The question is which of 13 crystals of space group Cm that contain phosphorus comes within 0.05 eV of a band gap of 1.08 eV. Calculations with PBEsol in GPAW check one candidate at a time. The crystal structures come from an earlier relaxation with r2SCAN. The table gives the known mean atomic mass of each candidate.

| candidate | mean atomic mass (u) |
|---|---|
| TaNb5P6 | 69.3 |
| WMoSbAsP2 | 89.7 |
| Al5InAs5P | 54.6 |
| Ga6As5P | 68.7 |
| Al5InAs3P3 | 47.3 |
| In4As3P | 89.4 |
| AlIn3P4 | 61.9 |
| Al5As4P | 46.6 |
| Al2In4Sb3P3 | 81.0 |
| Al2GaInSbAsP2 | 62.1 |
| Al3As2P | 43.6 |
| Ga5As4P | 67.9 |
| B4As3P | 37.4 |

Earlier results for crystals of space group Cm that contain phosphorus show a trend: as the mean atomic mass grows, the band gap mostly falls. This trend steers the choice of the next candidate.

The first calculation treats Al2GaInSbAsP2 and yields 0.00 eV. The result stays under the target. The next candidate, B4As3P, has a lower mean atomic mass (37.4 u) and gives 1.07 eV. This crystal is the one the search looks for, and the search ends after two runs.